# Looking for a target minimum direct gap among crystals that contain silicon

Out of 16 crystals that contain silicon, we want the one with a minimum direct gap of 0.952 eV, give or take 0.200 eV. Each candidate gets its own HSE06@PBE run in GPAW 26.7.0. Before these runs, the structures had already been relaxed, using PBEsol.

We don't have to calculate the mean atomic mass. It's already known for every candidate:

```
candidate     structure  mean atomic mass (u)
SnSiO4            P-6m2                  35.1
SiSn6O8          P6_3mc                  57.9
Hf2SiSnO8           P-1                  52.6
Si3SnO8             R3m                  27.6
Si5Ge6Pb             C2                  65.3
SiSn3O8             R-3                  42.7
MgSiN2            I-42d                  20.1
Al4SiSnO10         Amm2                  25.9
SiO2                 C2                  20.0
MgAg2SiS4           I-4                  49.5
Y2WSiO8             I-4                  43.1
Mg4ZrSi2SnN8         P1                  29.7
Mg2SiGeO6            Cc                  24.5
Si3Sn              Imm2                  50.7
Si2PbN4          P2_1/m                  45.6
SiGe3O8            Cmmm                  31.2
```

Earlier results for crystals that contain silicon show a pattern. Those with a higher mean atomic mass mostly have a smaller minimum direct gap. We use that to pick the next candidate.

For SiSn3O8, the minimum direct gap is 3.041 eV. That's our starting point.

The value is too high, so we move to a higher mean atomic mass. We take SiSn6O8 (57.9 u) and get 2.398 eV.

That's above the target. We go for a higher mean atomic mass: Si5Ge6Pb, with 65.3 u. Result: 1.013 eV.

That is close enough to 0.952 eV. We are done after three runs.